Which of 11 films with (11-20) faces that contain phosphorus has an ionisation energy of 2.3 eV, within 0.1 eV? The ionisation energy is calculated for one candidate at a time with PBEsol in the unnamed plane-wave code. The candidates and their mean nearest-neighbour distances from earlier calculations are listed in the table.

| candidate | crystal structure | film | mean nearest-neighbour distance (Å) |
|---|---|---|---|
| Al4SbP3(11-20) | R3m | 9.9 Å | 2.3823 |
| AlIn4As2P3(11-20) | R3m | 6.2 Å | 2.4952 |
| In4AsP3(11-20) | P3m1 | 4.2 Å | 2.4960 |
| SrCaCu2P2(11-20) | P-3m1 | 8.0 Å | 2.4583 |
| AlInAsP(11-20) | R3m | 8.1 Å | 2.4283 |
| AlInP2(11-20) | P3m1 | 6.0 Å | 2.3859 |
| Ga2AsP(11-20) | P3m1 | 3.9 Å | 2.3153 |
| Al2In2P3N(11-20) | P3m1 | 7.7 Å | 2.2510 |
| In5As3P2(11-20) | R3m | 6.4 Å | 2.5714 |
| Cs4CdAsP(11-20) | R3m | 12.4 Å | 3.0242 |
| In5Sb2P3(11-20) | R3m | 8.7 Å | 2.6114 |

The candidates are films with (11-20) faces that contain phosphorus. In earlier results for such crystals, a larger mean nearest-neighbour distance mostly went with a lower ionisation energy. This rule guides the search.

The search starts with Al2In2P3N(11-20). The result is 5.5 eV. Since this exceeds the target, the search moves to a larger mean nearest-neighbour distance. Cs4CdAsP(11-20) has 3.0242 Å and gives 2.3 eV. This is the crystal sought. The search took two runs.